Target: mean nearest-neighbour distance of 1.918 Å for SiC (wurtzite), within 0.001 Å. Setting to vary: biaxial strain in the (0001) plane. Calculations with PBE in SIESTA. We can compute at -0.75, 0, +0.75 and +1.5 % and at no other settings.

Started at -0.75 %. Result: 1.890 Å.

0 % is next, because stretching a crystal usually moves its atoms apart and the value so far is too low. It gives 1.901 Å.

From a straight line through the last two results: about +1.16 %. Nearest setting, +1.5 %, gives 1.918 Å.

The result is within the tolerance. The search is finished after three runs.